The task is to pick, from 8 iron-doped crystals that contain sulfur, the one whose substitution energy is 0.466 eV within 0.080 eV. We work through the candidates one by one, using rVV10 in the unnamed plane-wave code.

Here is the change in volume per atom for each candidate, as found in earlier calculations.

```
candidate  crystal structure                      defect  change in volume (%)
MoS2                P6_3/mmc  Fe-doped, cell of 24 atoms                  −0.6
WMo3Te4S4               P3m1  Fe-doped, cell of 36 atoms                  −0.3
VPt3S8                 P-3m1  Fe-doped, cell of 36 atoms                  −1.8
WMoSe3S               Pmn2_1  Fe-doped, cell of 24 atoms                  −0.3
SiS2               CdI2 type  Fe-doped, cell of 27 atoms                  −0.7
WS2                 P6_3/mmc  Fe-doped, cell of 24 atoms                  −0.4
TaWSe3S                 P3m1  Fe-doped, cell of 24 atoms                  −0.6
Ga4Te3S                   Cm  Fe-doped, cell of 32 atoms                  −0.7
```

Earlier results tell us something helpful about iron-doped crystals that contain sulfur: those with a larger change in volume per atom mostly have a higher substitution energy. We let this guide the search. Our first calculation is for Fe-doped MoS2, with a result of 2.732 eV. To bring the value down toward the target, we try Fe-doped VPt3S8, with a smaller change in volume per atom of −1.8 %. The result is 0.246 eV. The result is below the target. Following the rule of thumb, we move to a larger change in volume per atom and choose Fe-doped SiS2 (−0.7 %), which gives 0.459 eV. This crystal matches the target closely enough, and the search is complete.